The aim was to find the strain along [11-20] under uniaxial stress at which the density of Hf (hcp) reached 13.290 g/cm³, within 0.009 g/cm³. This was determined by calculations with r2SCAN in GPAW. Calculations could be carried out only at -1, 0, +1 and +2 %.

The search began at 0 %, where the calculation gave 13.229 g/cm³. The result up to this point was too low. Because stretching a crystal usually lowers its density, the setting was changed to -1 %. This gave 13.287 g/cm³. The target of 13.290 g/cm³ was thereby met within the tolerance, and the search ended after two runs.